For Mg2ZnO3 (P-3m1), the strain along [0001] under uniaxial stress is sought at which the birefringence equals -0.012, with a tolerance of 0.001. The values are obtained from calculations with r2SCAN+D4 in the unnamed plane-wave code. For this purpose, computations are limited to the values -1.6, -0.8, 0, +0.8 and +1.6 %.

The starting point is 0 %, which gives -0.017. As the value is too low and the direction of change is not yet known, a second run at +0.8 % is performed, with a result of -0.012. The result is therefore close enough to the target of -0.012, and the search ends after two runs.